Dependence of the band gap of Sc2GeTe3Se (Imm2) on biaxial strain in the (100) plane

This section finds, by HSE06 calculations in the unnamed plane-wave code, the biaxial strain in the (100) plane at which the band gap of Sc2GeTe3Se (Imm2) comes within 0.005 eV of 0.977 eV. Structures: relaxed with PBE prior to the calculations reported here. Calculations are available only at 0, +1.5, +3 and +4.5 %.

The search begins at 0 % with a result of 0.941 eV. Run 1 was placed at a boundary setting and returned a value below the target. All remaining candidates lie on one side of it. The next run, at +3 %, returned 1.006 eV. A straight line through the last two runs reaches the target at about +1.7 %. The nearest available setting is +1.5 %, which gives 0.974 eV. The deviation from the target 0.977 eV is within the tolerance, so the search stops here.